### Matching a desired band gap within crystals of three elements

The aim is to identify, from 11 crystals of three elements, a crystal whose band gap equals 5.10 eV with a tolerance of 0.20 eV. Candidates are calculated one after another with GLLB-SC in GPAW. Structural relaxation was carried out beforehand at the PBEsol level. For each candidate, the mean atomic mass is available in advance and is shown below.

| candidate | mean atomic mass (u) |
|---|---|
| GeSeS (Cc) | 61.22 |
| CsReO4 (I4_1/amd) | 63.85 |
| SrZrO3 (R3m) | 45.37 |
| NaTaO3 (Pnma) | 50.39 |
| MgCd2Se3 (I-4m2) | 81.01 |
| LiAsO3 (R-3c) | 25.97 |
| Al2SbAs (P-4m2) | 62.66 |
| HfTi3O8 (Immm) | 37.51 |
| Mg3ZnF8 (Pmmm) | 24.19 |
| SrHfN2 (R-3m) | 73.53 |
| Ge5SnTe6 (Pm) | 103.95 |

Previous results for crystals of three elements reveal an inverse correlation: those with a higher mean atomic mass mostly exhibit a smaller band gap. This informs the order of evaluation.

The first candidate, MgCd2Se3, gives a band gap of 2.40 eV. With the value too low, a lower mean atomic mass is sought, and GeSeS (61.22 u) is selected. It returns 3.14 eV. As this falls short of the target, a crystal with a lower mean atomic mass is chosen next: SrZrO3, with 45.37 u, which gives 6.60 eV. A straight line through the last two results places the target at a mean atomic mass of about 52.24 u. Of the remaining candidates, NaTaO3 (50.39 u) comes closest and gives 5.10 eV. As this matches the target within the tolerance, the crystal sought has been found and the search terminates.